Search among 9 crystals of space group P-4m2 that contain ruthenium for a density of 12.1 g/cm³, within 0.1 g/cm³. Each candidate is calculated separately with PBEsol, using GPAW.

Known in advance for every candidate: the mean atomic mass.

| candidate | mean atomic mass (u) |
|---|---|
| TaNbCo3Ru3 | 94.23 |
| TiTaCo3Ru3 | 88.60 |
| Al2Ni2CuRu | 55.99 |
| Al2RuMo5 | 79.35 |
| Nb2Co3Ru3 | 83.23 |
| NbCo3Cu3Ru | 70.18 |
| TaCo3Ru3Mo | 94.61 |
| Co2Ni3Ru3 | 74.64 |
| ScZrNi3Ru3 | 76.93 |

Earlier results for crystals of space group P-4m2 that contain ruthenium show that those with a higher mean atomic mass mostly have a higher density. This guides the choice of the next candidate.

1. NbCo3Cu3Ru is calculated first and gives 9.7 g/cm³.
2. The value is below the target. The next candidate, TiTaCo3Ru3, has a higher mean atomic mass of 88.60 u and yields 11.5 g/cm³.
3. The last result is too low, so the next candidate has a higher mean atomic mass: TaNbCo3Ru3, with 94.23 u. It gives 12.0 g/cm³.

The tolerance is met, and the search ends with this crystal.